Search across crystals that contain zinc for a given minimum direct gap

Target: a minimum direct gap of 1.530 eV, within 0.080 eV, among 13 crystals that contain zinc. Candidates are calculated sequentially with PBEsol in VASP 6.6.1. Structural relaxation was carried out separately, using PBE, before the properties were calculated. Each candidate's mean atomic mass has already been determined and is shown in the following table.

| candidate | structure | mean atomic mass (u) |
|---|---|---|
| MgZnGe4O10 | Amm2 | 34 |
| Zn2Pb2Te3Se | R3m | 126 |
| Zn2GeSnN4 | Pc | 47 |
| MgZnSi4O10 | Amm2 | 23 |
| MgZn2Te3 | Pmm2 | 90 |
| ZnCdP4 | F222 | 50 |
| Mg2ZnCdS4 | Cm | 44 |
| ZnSi2SnO7 | C2 | 32 |
| Mg3ZnO4 | P2/m | 25 |
| Sc2Zn2CdO6 | R3m | 39 |
| ZnS | R3m | 49 |
| Mg4ZnO5 | R-3m | 24 |
| Mg2ZnCdSe4 | Cm | 68 |

The search draws on a trend seen in earlier results for crystals that contain zinc, where a higher mean atomic mass mostly comes with a smaller minimum direct gap.

For the first candidate, MgZn2Te3, the result is 1.245 eV.

Too low. The next choice is Mg2ZnCdSe4, whose mean atomic mass of 68 u is lower, and it yields 1.399 eV.

From the last two results, a linear estimate places the target at about 49 u in mean atomic mass. Among those left, ZnS is nearest, with 49 u, and returns 1.914 eV.

As the value exceeds the target, a crystal with a higher mean atomic mass is chosen next. This is ZnCdP4, at 50 u, and the result is 1.517 eV.

With this result inside the tolerance, the crystal sought has been found.